Which of 9 crystals that contain gallium has a minimum direct gap of 0.65 eV, within 0.07 eV? We calculate the minimum direct gap candidate by candidate with PBE in VASP. A relaxation with PBEsol precedes these calculations and fixes the structures. For each candidate we already know the mean atomic mass, given below:

```
candidate  structure  mean atomic mass (u)
AlGa7P8        P-4m2                    48
GaInO3           R-3                    47
AlGa7Sb8       P-4m2                    93
Y2GaInO6       P-6m2                    46
ScGaN2           R3m                    36
AlGaIn2S6         R3                    52
Ga5As4P          R3m                    68
GaAlAs2          R3m                    62
AlGa7As8       P-4m2                    70
```

Among crystals that contain gallium, a higher mean atomic mass has mostly gone together with a smaller minimum direct gap in earlier results, and the search makes use of this.

1. The first candidate is Y2GaInO6, and its minimum direct gap comes out as 2.71 eV.
2. Too high. Next comes AlGa7Sb8, with a higher mean atomic mass of 93 u. We obtain 0.20 eV.
3. Too low. Next comes Ga5As4P, with a lower mean atomic mass of 68 u. We obtain 0.68 eV.

The value meets the target of 0.65 eV within the tolerance, so this crystal is the one we want.